For NaI (rock salt), I need the pressure that brings the band gap to 4.34 eV, within 0.03 eV. The runs use PBE in SIESTA. Runs are possible at 0, 1, 2, 3 and 4 GPa only.

I start at 0 GPa. It gives 3.78 eV. I started at one end of the available settings and the value was too low. Every remaining setting lies on one side. With 2 GPa the value is 4.09 eV. A linear estimate gives about 3.6 GPa. I take 4 GPa, the nearest setting, and get 4.32 eV. That meets the target of 4.34 eV, and I end the search.